# Volume per atom screening across crystals of space group P6/mmm

Among 10 crystals of space group P6/mmm, I searched for a volume per atom of 21.08 Å³ within 1.00 Å³, running PBE in VASP for one candidate at a time.

The table lists the candidates and their mean atomic mass, which is known in advance.

```
candidate  mean atomic mass (u)
ZrNb2C3                    52.2
Ge2Te3O                    90.7
BF                         14.9
ScSb2N3                    55.1
Rb3LuBe2                   74.9
CoSiGe3                    61.0
TiSnS4                     49.1
Mg2CdO3                    34.8
Mg5ZrN2                    30.1
LiRe2                     126.5
```

Previous results for crystals of space group P6/mmm say that a higher mean atomic mass mostly means a larger volume per atom, at least within this group. The search relies on that. The first run, for ZrNb2C3, gives 13.09 Å³. Since the value is too low, a higher mean atomic mass is needed. Rb3LuBe2, with 74.9 u, gives 38.19 Å³. A straight line through the last two results puts the target at a mean atomic mass of about 59.4 u. The closest remaining candidate is CoSiGe3 (61.0 u), which gives 21.14 Å³. That is close enough to 21.08 Å³ to be within the tolerance, so this crystal is the one sought.